This section looks for the strain along [100] under uniaxial stress that gives Mg4SiGe (P4/mmm) a minimum optical phonon frequency of 127.79 cm⁻¹, allowing a tolerance of 0.60 cm⁻¹. The calculations were carried out with PBE in VASP. Because the available runs cover just -3, -1.5, 0, +1.5 and +3 %, the question can only be answered to the resolution of these settings.

The search began with a run at 0 %, giving 135.43 cm⁻¹. Since this is too high and a single run gives no direction, a second run followed at -3 %, giving 139.27 cm⁻¹. Since the last step went the wrong way, a run was made on the other side at +3 %, giving 127.71 cm⁻¹. As this falls within the tolerance, no further runs were needed. An interpolation between the runs suggests that exactly 127.79 cm⁻¹ corresponds to about +2.97 %.